Search among crystals of space group P3m1 that contain nitrogen for a target Fermi velocity

I looked for a crystal among 10 crystals of space group P3m1 that contain nitrogen with a Fermi velocity of 8.705 ×10⁵ m/s, within 0.200 ×10⁵ m/s, calculating the Fermi velocity for one candidate at a time with LAK in VASP. I took the geometries from a prior relaxation with PBE. I used the already known mean atomic masses of the candidates, collected in the following table.

| candidate | mean atomic mass (u) |
|---|---|
| TaVN2 | 65 |
| VPbSbN | 98 |
| SnPbSbN | 115 |
| NbVN2 | 43 |
| HfPbSbN | 130 |
| ZrPbSbN | 109 |
| TiWN2 | 65 |
| HfNbN2 | 75 |
| MnGeN2 | 39 |
| TiMoN2 | 43 |

In earlier results for crystals of space group P3m1 that contain nitrogen, the ones whose mean atomic mass is higher mostly have a Fermi velocity that is higher. This trend, which I apply only within crystals of space group P3m1 that contain nitrogen, guided the choice.

The first candidate is NbVN2, whose Fermi velocity comes out as 2.923 ×10⁵ m/s.

Because this is too low, I picked VPbSbN next, with a higher mean atomic mass (98 u). The calculation yields 8.081 ×10⁵ m/s.

Linearly, the last two results suggest a mean atomic mass of roughly 105 u. The nearest remaining candidate, ZrPbSbN (109 u), gives 8.557 ×10⁵ m/s.

The search therefore ends here, with this crystal as the one sought.